For Ca3SbN (Pm-3m), we search for the pressure that gives a lattice thermal conductivity at 300 K of 8.7 W/(m K), within 0.1 W/(m K), using PET-OMAD-S+D3(BJ) as implemented in UPET. We compute this quantity only at 0, 1.5, 3 and 4.5 GPa.

Starting at 3 GPa, we obtain a value of 8.1 W/(m K). This lies below the target, and one point cannot show how the value changes, so a second run follows at 0 GPa. It gives 7.1 W/(m K).

A linear estimate from the last two runs puts the target near 4.8 GPa, so we run at 4.5 GPa, the closest available setting, and obtain 8.7 W/(m K). With this value inside the tolerance around the target of 8.7 W/(m K), the search concludes.